### Identifying a crystal with a given electron affinity among films with (11-20) faces that contain nitrogen

Which of 11 films with (11-20) faces that contain nitrogen has an electron affinity of 2.7 eV, within 0.1 eV? The electron affinity is calculated for one candidate at a time with PBEsol in Quantum ESPRESSO.

Values of the band gap are already available for all candidates from earlier calculations and are summarized in the following table.

| candidate | crystal structure | film | band gap (eV) |
|---|---|---|---|
| ScGaN2(11-20) | R3m | 5.0 Å | 1.2 |
| Li3N(11-20) | P6/mmm | 12.6 Å | 0.7 |
| Ga2PN(11-20) | R3m | 3.5 Å | 2.4 |
| ScAlN2(11-20) | P3m1 | 8.3 Å | 2.2 |
| Sc2Al5Ga3N10(11-20) | – | 8 Å, Sc at the surface | 2.3 |
| Ga3AlN4(11-20) | P3m1 | 6.3 Å | 2.0 |
| GaInSbN(11-20) | R3m | 3.9 Å | 1.5 |
| AlN(11-20) | P6_3/mmc | 9.9 Å | 2.1 |
| Al5AsP2N2(11-20) | R3m | 5.4 Å | 0.5 |
| GaInAsN(11-20) | R3m | 3.6 Å | 1.3 |
| AlGaPN(11-20) | P3m1 | 5.3 Å | 1.0 |

For films with (11-20) faces that contain nitrogen, earlier results indicate that the electron affinity is mostly smaller when the band gap is larger. The search makes use of this. For ScAlN2(11-20), the first candidate, the electron affinity comes out as 2.2 eV. With the result below the target, we continue with Ga3AlN4(11-20), whose band gap is smaller at 2.0 eV. It gives 3.9 eV. The last two results define a straight line that reaches the target at a band gap of about 2.1 eV. The nearest candidate still available is AlN(11-20), with 2.1 eV, and its result is 2.7 eV. This crystal matches the target of 2.7 eV within the tolerance and is the one that was looked for.